A crystal with the wanted mean nearest-neighbour distance among crystals of three elements

I search 10 crystals of three elements for a mean nearest-neighbour distance of 2.7000 Å, within 0.0300 Å. Each candidate gets its own SevenNet-0 calculation in SevenNet.

I start from the known mean atomic mass of the candidates, listed here.

| candidate | mean atomic mass (u) |
|---|---|
| MnHgO3 (cubic perovskite) | 60.70 |
| AlInAu (half-Heusler) | 112.92 |
| In2Cu3Bi (Amm2) | 104.88 |
| In3TlP4 (P3m1) | 84.09 |
| GdLuO3 (P3m1) | 76.04 |
| NbRe2Mo (C2/m) | 140.32 |
| ZrCoP (half-Heusler) | 60.38 |
| MnNi2Sn (Heusler) | 72.76 |
| Hf4Co4Si7 (I4/mmm) | 76.42 |
| RuWO5 (I4mm) | 52.13 |

I let earlier results for crystals of three elements guide the choice. In those, the mean nearest-neighbour distance is mostly larger where the mean atomic mass is higher.

The first candidate is NbRe2Mo, with a mean nearest-neighbour distance of 2.7313 Å.

The value is too high. Next is AlInAu, with a lower mean atomic mass of 112.92 u, and it gives 2.7676 Å.

The result for AlInAu moves away from the target, against the rule of thumb, so the mean atomic mass is not all that counts. Since the result lies above the target, I pick In2Cu3Bi, whose mean atomic mass is lower at 104.88 u. It gives 2.6925 Å.

This meets the target 2.7000 Å within the tolerance, and the search ends with this crystal.